To identify which of 13 crystals of space group P6_3/mmc had a density of states near the Fermi level of 0.863 states/eV per atom within 0.020 states/eV per atom, the candidates were calculated individually with r2SCAN+D3(BJ)-ATM in the unnamed code. Values of the mean nearest-neighbour distance for each candidate were available from earlier calculations and are listed in the following table.

| candidate | mean nearest-neighbour distance (Å) |
|---|---|
| Ti2GeC | 2.27 |
| NbSe2 | 2.60 |
| MoN | 2.15 |
| W2N3 | 2.05 |
| TaO2 | 2.07 |
| ScZnTl | 2.79 |
| Ru2B3 | 2.05 |
| RuSe2 | 2.49 |
| DyZnTl | 2.87 |
| TaS2 | 2.47 |
| LaGaAu | 2.86 |
| NbO2 | 2.07 |
| TaC | 2.13 |

Earlier work on crystals of space group P6_3/mmc had shown a general tendency for a larger mean nearest-neighbour distance to accompany a higher density of states near the Fermi level, and the search followed this tendency.

1. For W2N3, the first candidate, the calculated density of states near the Fermi level was 0.356 states/eV per atom.
2. As the value fell short of the target, the next candidate was NbSe2, whose mean nearest-neighbour distance was larger at 2.60 Å. The result was 0.891 states/eV per atom.
3. A linear estimate based on the last two results gave a mean nearest-neighbour distance of about 2.57 Å. The candidate RuSe2, with 2.49 Å, was closest and resulted in 0.851 states/eV per atom.

This crystal matched the target of 0.863 states/eV per atom, and the search ended after three runs.